The target is an ionisation energy of 4.65 eV ± 0.20 eV. Among 13 films that contain silicon, candidates are calculated one by one using HSE06@PBE (GPAW). The calculations used structures relaxed at the PBEsol level.

Earlier calculations give the band gap of each candidate:

| candidate | crystal structure | film | band gap (eV) |
|---|---|---|---|
| Si3GeC2(100) | C2 | 5.0 Å | 0.57 |
| SiGe(110) | zinc blende | 13.7 Å, H-capped | 1.50 |
| Zn5Si5Se2C5S3(11-20) | – | 8 Å, Se at the surface | 1.70 |
| SiGeO4(100) | P-42_1m | 8.6 Å | 4.79 |
| Mg2HgSi3N6(110) | – | 10 Å, Hg at the surface | 3.36 |
| Si4Cl(111) | – | 13 Å, H-capped, Cl at the surface | 1.50 |
| Si5Ge(11-20) | P3m1 | 3.9 Å, H-capped | 2.84 |
| ZnSiO3(001) | C2/m | 11.0 Å | 4.80 |
| Mg2Si(111) | antifluorite | 7.3 Å | 1.20 |
| CaLi2SiO4(100) | I-42m | 12.6 Å | 5.64 |
| SiGeSn2O8(100) | Cmm2 | 9.6 Å | 2.55 |
| Si4H(111) | – | 13 Å, H-capped, H at the surface | 1.60 |
| ZrSiC2(11-20) | R3m | 9.9 Å | 1.51 |

Previous results for films that contain silicon establish a tendency for the ionisation energy to be higher where the band gap is larger. The search makes use of this.

The first candidate, SiGeO4(100), gives an ionisation energy of 9.85 eV. This is above the target, so the next candidate has a smaller band gap: Si3GeC2(100), with a band gap of 0.57 eV. It gives 4.45 eV. As this result lies within tolerance of the target value, this crystal is the one sought.